Calculations with PET-MAD-S 1.6 in UPET were used to find the biaxial strain in the (001) plane that brings the volume per atom of Hf5TiC2N4 (C2/m) to 11.789 Å³ within 0.010 Å³. The computed settings are restricted to 0, +0.5, +1 and +1.5 %.

At 0 %, the first calculation yields 11.611 Å³. Because stretching a crystal usually gives it more volume and the present value is too low, setting +0.5 % was taken next. It gave 11.702 Å³. A linear estimate based on the last two runs gives about +0.98 %. Of the available settings, +1 % is closest. It yields 11.794 Å³. This value lies within the tolerance of the target, and the search stops here.